Selecting from crystals of space group P3m1 by volume per atom

We now ask which of 12 crystals of space group P3m1 has a volume per atom of 9.1 Å³, within 0.9 Å³, calculating the volume per atom for one candidate at a time with PBE in VASP 6.6.1. We already know the mean atomic mass of all the candidates, and it is given in the following table.

\begin{tabular}{lr}
\hline
candidate & mean atomic mass (u) \\
\hline
LiH & 3.97 \\
Mg2Si3N & 24.48 \\
Ga4AsN3 & 49.48 \\
AlN & 20.49 \\
MgCd2Se3 & 81.01 \\
GaB2As3 & 52.68 \\
Tb3YPb & 154.58 \\
ZnBe2O3 & 21.90 \\
CdZnS2 & 60.48 \\
GeSn5 & 111.03 \\
Zn5O2 & 51.27 \\
ZrAl2N3 & 31.20 \\
\hline
\end{tabular}

Since earlier results for crystals of space group P3m1 mostly pair a higher mean atomic mass with a larger volume per atom, we can use the mean atomic mass to steer the search among these candidates. Beginning with Zn5O2, we find a volume per atom of 14.3 Å³. As the last result is too high, we pick Mg2Si3N, whose mean atomic mass of 24.48 u is lower, and find 17.3 Å³. The rule of thumb fails for Mg2Si3N, whose result lies further from the target, and this reminds us that the mean atomic mass is not the only influence. We carry on with the search. Since the result is too high, AlN comes next. Its mean atomic mass of 20.49 u is lower. The calculation gives 10.6 Å³. Since the result is too high, LiH comes next. Its mean atomic mass of 3.97 u is lower. The calculation gives 9.3 Å³. That falls within the tolerance, so the search ends here with this crystal after four runs.